The question here is at which biaxial strain in the (001) plane the volume per atom of Sc3InN4 (Pm-3m) reaches 11.89 Å³, within 0.02 Å³. We answer it with calculations using LAK in VASP. Calculations are available only at the following settings: -1, 0, +1 and +2 %.

The search begins with a run at 0 %. The result is 12.04 Å³. We know that stretching a crystal usually gives it more volume. With the value too high, the next run uses -1 % and gives 11.88 Å³. Since this is within the tolerance, the search is complete. An interpolation between the runs suggests that exactly 11.89 Å³ corresponds to about -0.94 %.